Among 9 crystals that contain aluminium, find one with a density of 4.20 g/cm³ (tolerance 0.20 g/cm³). Calculations: EAM in LAMMPS 22 Jul 2025, one candidate per run. Each candidate's mean atomic mass is known in advance:

| candidate | structure | mean atomic mass (u) |
|---|---|---|
| Al2Pt | I4/mmm | 83 |
| Al4CoNi | P4/mmm | 38 |
| AlPb | P4/mmm | 117 |
| AlFe3 | Fm-3m | 49 |
| Al2Ni2Cu3Ag3 | Pm | 69 |
| Al4Pt | I4/m | 61 |
| Al2Cu | I4_1/amd | 39 |
| Al3Ag | P4/mmm | 47 |
| AlCuPt2 | P3m1 | 120 |

For crystals that contain aluminium, previous calculations show mean atomic mass and density mostly rising together: a higher mean atomic mass, a higher density. The choice follows from that.

Starting with Al2Ni2Cu3Ag3: 7.84 g/cm³. Since the value is too high, the next candidate is Al4CoNi, whose mean atomic mass is lower (38 u). Result: 4.19 g/cm³. This crystal fits, so the search stops.